The aim here is to find the pressure at which CrSi2 (P6_422) has a mean nearest-neighbour distance of 2.460 Å to within 0.001 Å. We address this with PBE in VASP 6.6.1. Runs are available at 0, 1.5, 3 and 4.5 GPa and at no other settings.

At 0 GPa, the starting point, the result is 2.471 Å.

The value so far is too high. Since pressure usually brings the atoms closer together, the next run moved to 3 GPa, which gave 2.460 Å.

This meets the target of 2.460 Å within the tolerance, which concludes the search.